Using PET-OMat-S in UPET, we look for the biaxial strain in the (010) plane at which the in-plane stress of Si7GeSn2 (Cm) equals 2.791 GPa to within 0.300 GPa. Keep in mind that calculations are available only at -2, -1, +1 and +2 %, so the answer has to be one of these settings.

The first run, at +1 %, gives 1.482 GPa. So far the result is too low. Recall that more stretching needs more tensile stress. Following that, we try +2 % next and obtain 2.902 GPa. The target is met within the tolerance, and the search is complete.